Which share of Zn replaced by Mg gives the wanted volume per atom for ZnTe (zinc blende)

This search looks for the share of Zn replaced by Mg that gives ZnTe (zinc blende) a volume per atom of 33.2 Å³. The tolerance is 0.3 Å³. Each run uses PET-OMAD-S in UPET. The search is limited to 0, 25, 50, 75 and 100 %. Runs cannot be made at any other setting.

A first calculation at 50 % gives 30.6 Å³. The result lies below the target. A second setting is needed to see the trend. At 75 %, the value is 32.0 Å³.

The last two runs define a straight line. It meets the target near 96 %. The run is made at 100 %, the nearest setting, and gives 33.4 Å³. This lies within the tolerance. The search took three runs.

The table lists all runs described above. They appear in the order they were made.

```
share replaced (%)	volume per atom (Å³)
50	30.6
75	32.0
100	33.4
```